## Adjusting the pressure to set the minimum direct gap of Cu2O (Pn-3m)

For Cu2O (Pn-3m), we searched for the pressure yielding a minimum direct gap of 0.772 eV within 0.010 eV, with each run calculated at the r2SCAN level in GPAW 26.7.0. Runs can be carried out only at 0, 4, 8 and 16 GPa, with no intermediate settings.

The first run, at 16 GPa, gives 1.023 eV. With the first run placed at one end of the range of settings and its result too high, all remaining candidates lie on a single side. Among them, 8 GPa comes next, and it gives 0.904 eV. A straight line through the last two runs reaches the target at about −0.9 GPa. The nearest available setting is 0 GPa, which gives 0.770 eV. The value is within the tolerance, which ends the search.